This section searches 9 crystals of space group P4_2/mnm for a minimum direct gap of 2.338 eV, with a tolerance of 0.100 eV. The calculations use r2SCAN in VASP 6.6.1 and proceed candidate by candidate. The following table gives the volume per atom of the candidates. The values come from earlier calculations.

```
candidate	volume per atom (Å³)
GaN	12.0
AlAs	23.9
SiO2	7.8
AlSb	31.1
GaSb	30.5
AlN	10.8
BaO	27.0
AlP	21.4
Ta2ZnO6	11.5
```

Among crystals of space group P4_2/mnm, a larger volume per atom has in earlier results mostly gone together with a smaller minimum direct gap. The search draws on this tendency.

We begin with GaSb, which gives 0.421 eV. The value lies below the target. A smaller volume per atom is called for, and AlP, at 21.4 Å³, gives 2.210 eV. Since the value is too low, the next candidate should have a smaller volume per atom. For GaN (12.0 Å³), the result is 2.310 eV. This lies within the tolerance. This crystal is the one that was sought.